### Finding a crystal of chosen longitudinal speed of sound among crystals of space group I4/mmm that contain gallium

The aim is to find, among 13 crystals of space group I4/mmm that contain gallium, one with a longitudinal speed of sound of 5.103 km/s, to within 0.200 km/s. The longitudinal speed of sound is calculated with PET-OMAD-S in UPET 0.3.1, one candidate at a time. The table sets out the mean nearest-neighbour distance of every candidate, as known from earlier calculations.

```
candidate  mean nearest-neighbour distance (Å)
TiGa3                                   2.6480
NbGa3                                   2.6685
TaGa3                                   2.6706
V2Ga                                    2.5526
Sc2GaC2                                 2.0360
Al2GaN3                                 2.0283
YGaIn2N4                                2.1615
Sc2GaN3                                 2.1451
Sc4GaN5                                 2.1734
Ga3InN4                                 2.1094
Ga4Ag3                                  2.8499
Y2Sc2GaN5                               2.1557
Sc3GaN4                                 2.1878
```

Earlier results for crystals of space group I4/mmm that contain gallium show that those with a larger mean nearest-neighbour distance mostly have a lower longitudinal speed of sound, which guides the choice. The search starts with Al2GaN3, which gives 9.688 km/s. The last result is too high, so a crystal with a larger mean nearest-neighbour distance comes next: TaGa3, at 2.6706 Å. It gives 4.454 km/s. By a linear estimate, the target corresponds to a mean nearest-neighbour distance of about 2.5910 Å. Of the remaining candidates, V2Ga is closest at 2.5526 Å. Its result is 5.873 km/s. The straight line through the two latest results meets the target at a mean nearest-neighbour distance near 2.6166 Å. The next candidate, TiGa3 (2.6480 Å), returns 5.279 km/s. The search ends with this crystal, which meets the target after four runs.